### Finding a crystal with a given Fermi velocity among crystals that contain tungsten

Take 11 crystals that contain tungsten. We look for a Fermi velocity of 3.366 ×10⁵ m/s, with a tolerance of 0.100 ×10⁵ m/s. We calculate one crystal after another with LDA+SOC in GPAW. The structures were relaxed beforehand. That was done with r2SCAN. We do know the mean atomic mass of every candidate. The table lists it:

| candidate | structure | mean atomic mass (u) |
|---|---|---|
| NiW | P4/mmm | 121 |
| NbW | Cmmm | 138 |
| RuW | P4/nmm | 142 |
| TaWAs2 | Pmm2 | 129 |
| NbW | Cmme | 138 |
| WMo | Cmme | 140 |
| AlWMo | I4mm | 102 |
| NbW3 | Cmmm | 161 |
| VWB2 | Amm2 | 64 |
| CuRuWMo | Pmm2 | 111 |
| TaW | Cmme | 182 |

Earlier results for crystals that contain tungsten show a trend. Those with a higher mean atomic mass mostly have a higher Fermi velocity. We use this to guide the choice.

1. First up is CuRuWMo, which gives 3.790 ×10⁵ m/s.
2. Too high. We move to AlWMo, whose mean atomic mass is lower at 102 u. That gives 3.371 ×10⁵ m/s.

This is close enough to 3.366 ×10⁵ m/s. So this crystal is the one we wanted.